Exercise: the pressure that gives YPtSb (half-Heusler) a chosen minimum direct gap

Find the pressure at which YPtSb (half-Heusler) has a minimum direct gap of 0.944 eV, within 0.008 eV. The runs use HSE06@PBE in GPAW. The structures had been relaxed beforehand with a different method, PBEsol. Only the settings 0, 0.5, 1, 1.5 and 2 GPa can be used for runs.

We begin at 0.5 GPa and obtain 0.979 eV. One run above the target fixes no direction, so a second is made at 0 GPa, giving 0.939 eV. This is within the tolerance, and the search stops here, after two runs.